The task is to find, among 11 crystals of space group I-4m2, a crystal with an effective hole mass of 5.3 mₑ, give or take 0.1 mₑ. Calculations with r2SCAN, carried out in GPAW 26.7.0, are made for one candidate after another. It should be kept in mind that the geometries come from a prior relaxation with PBEsol.

Each candidate's minimum direct gap is available from earlier calculations, and the table that follows sets these values side by side.

```
candidate  minimum direct gap (eV)
AlGa2Sb3                       0.8
Ga2InP3                        1.7
In3As2P                        0.4
AlGa2P3                        2.1
HfTiO4                         3.0
Al2InAs2P                      1.7
AlGa2As3                       1.4
AlGa2N3                        3.1
AlGa2As2P                      1.8
ZrGeO4                         3.9
YTaO4                          3.6
```

Since earlier results for crystals of space group I-4m2 show that a larger minimum direct gap mostly goes with a larger effective hole mass, the minimum direct gap of each candidate serves as a guide in choosing which one to try. Our first calculation is for AlGa2As3, and it returns an effective hole mass of 0.2 mₑ. The result falls short of the target. We therefore choose ZrGeO4, with its larger minimum direct gap of 3.9 eV, and the calculation gives 5.3 mₑ. This is within the tolerance around the target of 5.3 mₑ, so the crystal sought has been found.